### Which of the crystals that contain selenium meets a target minimum direct gap

Calculations with HSE06 in VASP 6.6.1 search 12 crystals that contain selenium for a minimum direct gap of 2.3 eV, within 0.1 eV, one candidate at a time. A prior relaxation with r2SCAN supplies the crystal structures for these calculations. The table below lists the mean atomic mass of each candidate, which is already known.

| candidate | mean atomic mass (u) |
|---|---|
| Mg2SeS (R-3m) | 40 |
| Ga4Cu2AsPSe4 (C222) | 69 |
| Al2GeSe (I-42d) | 51 |
| GaCuSiSe4 (I-4) | 68 |
| Ga2TeSeS (Cc) | 76 |
| Cu2HgSnSeS3 (Cm) | 78 |
| Al2Se2S (Imm2) | 49 |
| Zn3CdSe4 (P-4m2) | 78 |
| Ca2SeS (P4/mmm) | 48 |
| In4CdP4Se (R3m) | 77 |
| Zn4TeSe3 (P3m1) | 78 |
| MgSe (P4_2/mnm) | 52 |

The search draws on a trend among crystals that contain selenium: in earlier results, those with a higher mean atomic mass mostly show a smaller minimum direct gap. The first candidate is Ga4Cu2AsPSe4, and its minimum direct gap is 1.1 eV. The value lies below the target, and MgSe, with a lower mean atomic mass of 52 u, comes next. The calculation yields 3.6 eV. That is too high, so the next candidate has a higher mean atomic mass: GaCuSiSe4, at 68 u. It gives 2.6 eV. No untried candidate has a mean atomic mass between 68 u and 69 u, the range in which the results so far and the guiding rule place the wanted crystal. The search therefore ends here, after three runs. It comes closest to the target of 2.3 eV with GaCuSiSe4, at 2.6 eV.